**Which strain along [010] under uniaxial stress gives TiW (Cmmm) the transverse strain I wanted**

I wanted to find the strain along [010] under uniaxial stress at which TiW (Cmmm) has a transverse strain of -1.003 %, give or take 0.100 %, and used PBE in GPAW 26.7.0 to get there. For this I'm restricted to runs at -3, -1.5, +1.5 and +3 %.

I started at -3 % and got 1.063 %. At this point the value is too high. Since a crystal that is stretched in one direction usually shrinks across it, I moved to -1.5 %, which gave 0.521 %. Fitting a straight line to the last two points puts the target near +2.7 %, so I ran the closest available setting, +3 %, and got -1.038 %. Since this is within the tolerance, I ended the search here.